## Search among crystals that contain zinc for a wanted formation energy

Aim: among 16 crystals that contain zinc, find one with a formation energy of -2.3664 eV/atom, within 0.1000 eV/atom. Candidates are calculated one by one with optB88-vdW in SIESTA.

Earlier calculations give the following mean nearest-neighbour distance for the candidates.

```
candidate,structure,mean nearest-neighbour distance (Å)
ZnAg2Au,Pmm2,2.8336
MnZn,CsCl type,2.5733
TiZnNi2,Pmmm,2.5372
MgV2ZnF10,C2,1.9331
Zn6Se5S,Cm,2.4560
ZnNi2Re,Pmmm,2.5608
Zn2CdCuO4,Pm,2.0017
La2Zn3Pt3,Amm2,2.7430
ZnGeSnO4,Imma,2.0866
MgZnCo2F10,C2,1.9275
TiZn3,Cu3Au type,2.7579
ZnBeS2,P3m1,2.1823
ZnFe,CsCl type,2.5170
ZrZn,CsCl type,2.8758
ZnCdSnO4,Imma,2.0785
Zn2SeS,P6_3mc,2.4016
```

Among crystals that contain zinc, those with a larger mean nearest-neighbour distance have mostly had a higher formation energy in earlier results. The choice follows this trend.

1. Starting with ZnFe, the formation energy comes out as 0.0874 eV/atom.
2. Since the value is above the target, MgZnCo2F10 follows, with its smaller mean nearest-neighbour distance of 1.9275 Å. It gives -2.4264 eV/atom.

The target was -2.3664 eV/atom, and this crystal meets it. Search stopped after two runs.